To find which of 9 lead-doped crystals reached a maximum gap near the Fermi level of 0.766 eV, within 0.030 eV, candidates were calculated singly with r2SCAN in the unnamed plane-wave code.

For each candidate, the distance to the site's neighbours was known from previous calculations. These values are collected in the following table.

\begin{tabular}{lrrr}
\hline
candidate & crystal structure & defect & mean distance to neighbours (Å) \\
\hline
Al4Ga3AsP6 & R3m & Pb-doped, cell of 42 atoms & 2.675 \\
SrCaSb & I4/mmm & Pb-doped, cell of 30 atoms & 3.406 \\
BiSbTeSe2 & – & Pb-doped, sheet, cell of 35 atoms & 3.120 \\
AlGaInAs3 & Cm & Pb-doped, cell of 36 atoms & 2.757 \\
Cs2CuAuO2 & C2/m & Pb-doped, cell of 36 atoms & 2.239 \\
Cs4AgAu3O4 & Fmm2 & Pb-doped, cell of 36 atoms & 2.214 \\
AlIn4Sb5 & Cm & Pb-doped, cell of 30 atoms & 2.965 \\
SrAl4O7 & C2/c & Pb-doped, cell of 48 atoms & 2.194 \\
AlIn5As2P4 & Cm & Pb-doped, cell of 36 atoms & 2.734 \\
\hline
\end{tabular}

Earlier results for lead-doped crystals showed that those with a larger distance to the site's neighbours mostly had a smaller maximum gap near the Fermi level, and this guided the choice.

The first candidate was Pb-doped AlGaInAs3, with a maximum gap near the Fermi level of 0.358 eV. With the result too low, the next pick was Pb-doped Al4Ga3AsP6, whose distance to the site's neighbours was smaller at 2.675 Å. It gave 0.781 eV. This crystal met the target, and the search ended there.